This section finds, by r2SCAN calculations in VASP 6.6.1, the share of Co replaced by Ni at which the density of states near the Fermi level of Co3RhRu (Cm) comes within 0.02 states/eV per atom of 1.40 states/eV per atom. Calculations are available only at 0, 33.3, 66.7 and 100 %.

Starting at 0 %, the value obtained is 0.97 states/eV per atom. The value from the first run, taken at the outermost setting, was too low. This left one side of the range open, and 66.7 % was tried next, with the result 1.14 states/eV per atom.

The value moved toward the target without reaching it, so the setting is taken further, to 100 %. Result: 1.39 states/eV per atom. The deviation from the target 1.40 states/eV per atom is within the tolerance, so the search stops here.